**The Debye temperature of crystals of space group P4mm that contain nitrogen: a targeted screening**

The task is to find, among 13 crystals of space group P4mm that contain nitrogen, a crystal with a Debye temperature of 468.6 K to within 9.0 K. Each candidate is calculated in turn with PET-OMat-S in UPET 0.3.1. The volume per atom of each candidate is known from earlier calculations and is listed in the following table.

```
candidate   volume per atom (Å³)
V2CrWN2                   10.527
Hf2CrWN2                  12.631
Ta2CrWN2                  11.917
Hf2TaNbCN3                11.478
TaCr2WN2                  11.004
Ti2TaWN2                  12.526
Zr2TaWN2                  14.709
NbCr2MoN2                 10.994
Ta3Cr3N4                  10.774
HfV2WN2                   11.885
Hf2TaWN2                  14.205
Hf2CrMoN4                 10.744
YScIn2N4                  13.154
```

Among crystals of space group P4mm that contain nitrogen, a larger volume per atom has mostly gone with a lower Debye temperature in earlier results, which helped direct the search.

Starting with TaCr2WN2, the calculated Debye temperature is 512.0 K. With the result too high, the search moves to Hf2TaNbCN3, whose volume per atom of 11.478 Å³ is larger, and obtains 497.4 K. A straight line through the last two results puts the target at a volume per atom of about 12.413 Å³. Of the remaining candidates, Ti2TaWN2 comes closest (12.526 Å³), and it gives 417.4 K. A linear estimate from the last two results places the target near a volume per atom of 11.855 Å³, so we take HfV2WN2, the closest remaining candidate at 11.885 Å³, which yields 470.4 K. The search thus ends with this crystal as the one that was sought.